The aim is to identify, from 12 crystals that contain bismuth, a crystal whose band gap equals 1.16 eV with a tolerance of 0.03 eV. Candidates are calculated one after another with HSE03 in the unnamed plane-wave code. All structures had been optimised with PBE+D3(BJ) before the present calculations. For each candidate, the mean atomic mass is available in advance and is shown below.

| candidate | structure | mean atomic mass (u) |
|---|---|---|
| BiSb3Te2Se3S | Cm | 109.8 |
| Bi4Se3O3 | C2 | 112.1 |
| Bi4S3O3 | C2 | 98.0 |
| BiSbTe3 | R3m | 142.7 |
| Sc2Bi2Te3Se3 | Cm | 112.8 |
| CaBiS2F | P4/nmm | 66.4 |
| Zn6Bi3BrCl2 | P31m | 97.5 |
| LaBiSe2O | P4/nmm | 104.4 |
| Bi3SbTe3Se3 | Pm | 136.8 |
| LaBiTe2O | P4/nmm | 123.8 |
| Bi3SbTe3Se3 | R3m | 136.8 |
| LaBiS2O | P4/nmm | 85.6 |

Previous results for crystals that contain bismuth reveal an inverse correlation: those with a higher mean atomic mass mostly exhibit a smaller band gap. This informs the order of evaluation. The search starts with Bi4Se3O3, yielding 0.77 eV. The result is below the target, so LaBiS2O, with a lower mean atomic mass of 85.6 u, is calculated next and gives 1.18 eV. This crystal therefore meets the criterion of 1.16 eV, and the search concludes after two runs.